Runs with SevenNet-l3i5 in SevenNet are used to find a crystal with a maximum zone-centre phonon frequency without LO shift of 324 cm⁻¹, within 20 cm⁻¹. There are 12 crystals that contain silicon to choose from, and they are calculated one at a time. Earlier calculations give the mean nearest-neighbour distance for every candidate. They are listed below.

```
candidate    structure  mean nearest-neighbour distance (Å)
Ni2PtSi4Ge        P2/m                               2.3455
TiCoSi3Ge           C2                               2.5038
Si2Ge3Sn          P3m1                               2.4648
ZrSi4C5            I-4                               1.9160
Ni7PdSiGe7          Pm                               2.3700
CrMoSiC            R3m                               2.1700
NiPtSi        P6_3/mmc                               2.4032
VSiSnC            P3m1                               2.0684
Ni3PdPt2Si6       P4mm                               2.3784
Co2NiMoSi8         R3m                               2.3233
NiPt3Si4        Pmc2_1                               2.3898
Si7PbC8           P3m1                               1.9181
```

The choice of candidates is guided by earlier results. For crystals that contain silicon, those with a larger mean nearest-neighbour distance mostly have a lower maximum zone-centre phonon frequency without LO shift.

1. A first calculation for ZrSi4C5 yields a maximum zone-centre phonon frequency without LO shift of 764 cm⁻¹.
2. This result is too high. A crystal with a larger mean nearest-neighbour distance is therefore next. This is Co2NiMoSi8, with a mean nearest-neighbour distance of 2.3233 Å. It gives 440 cm⁻¹.
3. By a straight line through the last two points, the target lies near a mean nearest-neighbour distance of 2.4691 Å. Of the candidates left, Si2Ge3Sn is closest, with 2.4648 Å. It yields 332 cm⁻¹.

The result matches the target of 324 cm⁻¹ within the tolerance. The search ends with this crystal.